# Finding the strain along [100] under uniaxial stress that gives Si2GeO6 (C222) a chosen volume per atom

This section determines the strain along [100] under uniaxial stress that brings the volume per atom of Si2GeO6 (C222) to 14.53 Å³ within 0.01 Å³. The calculations use PBEsol+D3 in SIESTA. The calculations cover only the settings -2, -1, 0, +1 and +2 %.

The first run, at 0 %, gives 14.49 Å³.
The value so far is too low. Since stretching a crystal usually gives it more volume, the next run moves to +2 %, which gives 14.57 Å³.
The last two runs, joined by a straight line, point to roughly +1.0 %. We choose +1 %, the nearest available setting, and find 14.53 Å³.
Here the result reaches the target of 14.53 Å³ within the tolerance, and the search ends.